To find which of 11 crystals of three elements reaches a shear modulus of 14 GPa within 2 GPa, we ran MACE-MPA-0+D3(BJ) calculations in MACE 0.3.16, one candidate at a time.

Earlier calculations had given the formation energy for every candidate, as shown in the following table.

| candidate | formation energy (eV/atom) |
|---|---|
| LuY3O6 (R3) | -3.789 |
| W4MoS10 (Cm) | -0.965 |
| ZnSn3O4 (Pmm2) | -1.380 |
| CuSO3 (P2_1/m) | -0.743 |
| Ga2TeSe (P-3m1) | -0.439 |
| Li7Cu2N3 (R-3m) | -0.424 |
| In2SeS (R3m) | -0.546 |
| Sb8SeS11 (Pm) | -0.379 |
| W3SeS5 (Cm) | -0.888 |
| Mg3Zn2O5 (R-3m) | -2.374 |
| MgSiO3 (C2/m) | -2.836 |

Among crystals of three elements, a higher formation energy had mostly gone with a lower shear modulus in earlier results, and we chose candidates accordingly.

The first candidate was CuSO3, and its shear modulus came out as 22 GPa. Since the result was too high, we chose Sb8SeS11, with a higher formation energy (-0.379 eV/atom). Its result was 15 GPa. That matched the target of 14 GPa, and no further crystals were checked.